Search among crystals of space group C2/m for a target mean nearest-neighbour distance

Among 16 crystals of space group C2/m, I searched for one whose mean nearest-neighbour distance equals 2.603 Å to within 0.040 Å, using MACE-MPA-0 calculations in MACE, one candidate at a time.

The following table lists the mean atomic mass of each candidate, which was known before the search.

| candidate | mean atomic mass (u) |
|---|---|
| GdGa3O6 | 46 |
| GeSnBi4Te8 | 146 |
| ZnNi2Pt3 | 128 |
| Ti2MoSnS8 | 47 |
| HfSiGe2O8 | 40 |
| TaPb2BiO6 | 90 |
| TiPtSn2Se8 | 93 |
| Mn3NiTe4 | 92 |
| Al3Cu2AgO6 | 34 |
| HfGe3O8 | 44 |
| Ni5Pt | 81 |
| AlNi5 | 53 |
| Ge4TeSeS2 | 70 |
| Al6Ga | 33 |
| PdRu | 104 |
| Zr2HfN3 | 67 |

To choose among the candidates, I relied on earlier results for crystals of space group C2/m: in these, the mean nearest-neighbour distance is mostly larger where the mean atomic mass is higher. For the first candidate, Al3Cu2AgO6, the calculation gives 1.912 Å. Since the result falls short of the target, the next candidate has a higher mean atomic mass. I took TiPtSn2Se8 (93 u) and obtained 2.580 Å. The search therefore ends here, with this crystal as the one sought.